**Locating a chosen density of states near the Fermi level within crystals that contain tin**

I looked for a crystal among 9 crystals that contain tin with a density of states near the Fermi level of 0.427 states/eV per atom, within 0.020 states/eV per atom, calculating the density of states near the Fermi level for one candidate at a time with RPBE in SIESTA 5.4.2. The structures used here are those obtained from an earlier relaxation with PBEsol.

I used the already known mean atomic masses of the candidates, collected in the following table.

| candidate | mean atomic mass (u) |
|---|---|
| SnS2 (fluorite) | 60.9 |
| WSnO4 (Cmmm) | 61.1 |
| Ni3Sn2S2 (R-3m) | 68.2 |
| CdSnTeSe (Cm) | 109.4 |
| CdSnPbTe3 (I4mm) | 136.9 |
| CdSnPbS3 (I4mm) | 89.1 |
| CdSnPbSe3 (I4mm) | 112.5 |
| RuSnPb2O6 (I4/m) | 73.0 |
| MnSnPN (P3m1) | 54.7 |

In earlier results for crystals that contain tin, the ones whose mean atomic mass is higher mostly have a density of states near the Fermi level that is lower. This trend, which I apply only within crystals that contain tin, guided the choice.

The density of states near the Fermi level of Ni3Sn2S2, the first candidate, is 0.508 states/eV per atom.

Because this is too high, I picked CdSnPbS3 next, with a higher mean atomic mass (89.1 u). The calculation yields 0.036 states/eV per atom.

A straight line through the last two results puts the target at a mean atomic mass of about 71.8 u. Of the remaining candidates, RuSnPb2O6 comes nearest (73.0 u), and it gives 0.440 states/eV per atom.

That is within the tolerance of the target, and I stopped the search at this crystal.